Calculations in VASP with PBEsol are used here. They should find the biaxial strain in the (001) plane at which Na2TaNbO6 (P4/mmm) reaches a minimum direct gap of 2.21 eV, within 0.01 eV. The choice of settings is fixed. Calculations can be done at -4.5, -3, -1.5 and 0 %, and at no other values.

First try: 0 %. This gives 2.00 eV. At the end of the range, the first run gave a value that is too low. That leaves settings on one side only. Next is -3 %, which gives 2.13 eV. A straight line through the last two runs reaches the target near -4.8 %. The closest available setting is -4.5 %. It gives 2.21 eV. The result matches 2.21 eV within the tolerance. We stop here.